Target: a lattice parameter a of 2.95 Å for V (bcc), within 0.01 Å, set by pressure. Runs use r2SCAN+rVV10 in VASP. Settings other than 0, 5, 10 and 20 GPa are not available.

First run: 0 GPa, with 2.98 Å.

So far the value is too high, and pressure usually shortens the lattice parameters. This points to 10 GPa, which gives 2.93 Å.

A straight line through the last two runs reaches the target at about 6.0 GPa. The nearest available setting, 5 GPa, gives 2.95 Å.

The target 2.95 Å is met within the tolerance, which ends the search after three runs.